This protocol describes a search for the biaxial strain in the (001) plane at which the strain normal to the plane of ZrV2 (cubic Laves) equals 2.476 % within 0.400 %. All runs use r2SCAN in the unnamed code. Keep in mind that calculations are possible at -2.4, -1.2, +1.2 and +2.4 % and at no other settings.

The starting point is +2.4 %, with a result of -3.891 %.

Known from physics: a crystal that is stretched in a plane usually gets thinner across it. With the current value too low, the search moves to -1.2 % and obtains 2.574 %. With this, the target of 2.476 % is met within the tolerance, and the search stops.